Selecting among crystals of three elements by band gap

Calculations with HSEsol in the unnamed code determine the band gap of 9 crystals of three elements, one at a time, until one comes to 4.71 eV, within 0.20 eV. Structures used here come from an earlier relaxation with PBEsol.

For each candidate, the mean atomic mass is known in advance:

| candidate | mean atomic mass (u) |
|---|---|
| Ga2AsN (P3m1) | 57 |
| K2MnF4 (I4/mmm) | 30 |
| MgZnO2 (R3m) | 30 |
| RuPbO3 (cubic perovskite) | 71 |
| Ca5Zn2O7 (C2/m) | 32 |
| MgSnP2 (I-42d) | 51 |
| MgCuO2 (Amm2) | 30 |
| MnMoN2 (P-6m2) | 45 |
| LiCrF4 (P2/m) | 22 |

The choice among crystals of three elements is guided by earlier results. Within crystals of three elements, a higher mean atomic mass mostly comes with a smaller band gap.

A first calculation for RuPbO3 yields 0.00 eV.

Since the value is below the target, Ca5Zn2O7 is chosen for its lower mean atomic mass of 32 u. Its result is 4.62 eV.

The search ends with this crystal, which meets the target of 4.71 eV after two runs.